Finding the biaxial strain in the (100) plane at which W2MoO9 (Cmmm) reaches a target in-plane stress

For W2MoO9 (Cmmm), we look for the biaxial strain in the (100) plane that brings the in-plane stress to -7.672 GPa, within 1.000 GPa. The runs are done with PBEsol in VASP 6.6.1. Runs can only be done at -3, -1.5, +1.5 and +3 %. Nothing in between is available.

Starting at -3 %, the calculation returns -16.696 GPa.

The value so far is too low. Since more stretching needs more tensile stress, the next run moves to -1.5 %, which gives -7.814 GPa.

This meets the tolerance, which ends the search after two runs.